For TiZnO3 (R-3), which biaxial strain in the (11-20) plane gives a volume per atom of 10.595 Å³ within 0.030 Å³? Calculations with MACE-MPA-0 in MACE 0.3.16 decide. The admissible settings are -2.4, -1.2, 0, +1.2 and +2.4 %, and no others.

At 0 %, the first run gives 10.729 Å³.

The value so far is too high. Since stretching a crystal usually gives it more volume, the next setting is −1.2 %, on the side this indicates. It gives 10.579 Å³.

This is close enough to the target, and the search ends here after two runs.

Interpolation between the runs places exactly 10.595 Å³ at about −1.07 %.